Using rev-vdW-DF2 in VASP 6.6.1, we searched for the strain along [010] under uniaxial stress giving a volume per atom of 35.53 Å³ for BiBr3 (P2_1/c), to within 0.02 Å³. Runs were possible only at -1, -0.5, 0, +0.5 and +1 %.

A first run at -1 % gave 35.41 Å³.

The result so far was too low. It is known that stretching a crystal usually gives it more volume, so 0 % was chosen next and gave 35.56 Å³.

The results at -1 % and 0 % bracketed the target. A run at -0.5 %, between the two, gave 35.48 Å³.

No available setting reached the target of 35.53 Å³ within the tolerance. It lay between the results for the neighbouring settings -0.5 % and 0 %, of which 0 % was closer at 35.56 Å³. Drawing a straight line between the two gave about -0.19 %.